The in-plane stress of Mg3TeSe2 (P3m1) as the biaxial strain in the (0001) plane is varied

We want to know the biaxial strain in the (0001) plane for which the in-plane stress of Mg3TeSe2 (P3m1) comes to -1.101 GPa within 0.100 GPa. Calculations with PET-OMat-S, carried out in UPET, will tell us. The calculations in this exercise can only be run at the following settings: -1.5, -0.75, +0.75 and +1.5 %.

A first run at +1.5 % gives a value of 0.965 GPa. Since the value is too high and more stretching needs more tensile stress, there is no need to test settings on the other side. The next run, at -0.75 %, produces -0.542 GPa. The linear estimate based on the last two runs is about -1.58 %. Since -1.5 % is the nearest setting we have, we run there and find -1.085 GPa. This result is within the tolerance, which completes the search.